The question for this entry: at which biaxial strain in the (100) plane does the density of AlGaO3 (Cm) reach 4.776 g/cm³, within 0.004 g/cm³? We answer it with PBEsol calculations in VASP. Calculations can be done at -0.75, 0, +0.75 and +1.5 %, and at no other setting.

Starting point: 0 %, which gives 4.806 g/cm³. Our last value was too high, and since stretching a crystal usually lowers its density, we know where to look next. The run at +1.5 % gives 4.747 g/cm³. From the last two runs, a straight line predicts the target at roughly +0.76 %. The nearest setting on offer is +0.75 %. It yields 4.776 g/cm³. That is within the tolerance, so the search ends here.